Problem: at which share of Ti replaced by Zr does the Debye temperature of TiO2 (I4_1/amd) reach 499 K, within 9 K? Calculations with PBEsol in VASP answer this. At settings other than 0, 25, 75 and 100 %, no runs are possible.

Run one is made at 75 % and gives 422 K. Too low so far. A second run at 0 %, needed to see the direction, gives 574 K. A straight line through the last two runs reaches the target at about 37 %. The nearest available setting is 25 %, which gives 503 K. That result is close enough to the target of 499 K, and the search stops after three runs.

Below is a summary of all runs, kept in the order in which they were performed.

| share replaced (%) | elastic Debye temperature (K) |
|---|---|
| 75 | 422 |
| 0 | 574 |
| 25 | 503 |